# Finding a crystal with a target electron affinity among films with (111) faces

The question is which of 13 films with (111) faces has an electron affinity of 3.0 eV, within 0.1 eV. The electron affinity is calculated for one candidate at a time with HSE06 in VASP. All structures used here come from an earlier relaxation with PBE. Here is the band gap for each candidate, taken from earlier calculations:

| candidate | crystal structure | film | band gap (eV) |
|---|---|---|---|
| Cs2TeCl6(111) | Fm-3m | 12.5 Å | 3.665 |
| Sr3H4Br2(111) | – | 10 Å, Br at the surface | 3.000 |
| SrH2(111) | – | 10 Å, H at the surface | 2.590 |
| MgTe2(111) | Pa-3 | 12.3 Å | 1.379 |
| Sr3Cl2F4(111) | – | 10 Å, Cl at the surface | 6.791 |
| Sr3H4Cl2(111) | – | 10 Å, Cl at the surface | 3.075 |
| Si(111) | diamond | 6.3 Å, H-capped | 2.136 |
| Ge(111) | diamond | 16.6 Å, H-capped | 0.839 |
| Cu2O(111) | Pn-3m | 9.9 Å | 1.838 |
| Ag2O(111) | Pn-3m | 11.1 Å | 1.408 |
| PbF2(111) | fluorite | 3.5 Å | 4.897 |
| SrF2(111) | – | 10 Å, F at the surface | 8.104 |
| BaF2(111) | fluorite | 10.9 Å | 7.761 |

In films with (111) faces, the band gap and electron affinity have tended to move in opposite directions in earlier results: a larger band gap mostly means a smaller electron affinity. That guides the search.

The first candidate is Sr3H4Br2(111), with an electron affinity of 4.3 eV.

Since the result is too high, I moved to a crystal with a larger band gap, namely PbF2(111) (4.897 eV), which gives 3.0 eV.

This crystal matches the target within tolerance, which ends the search.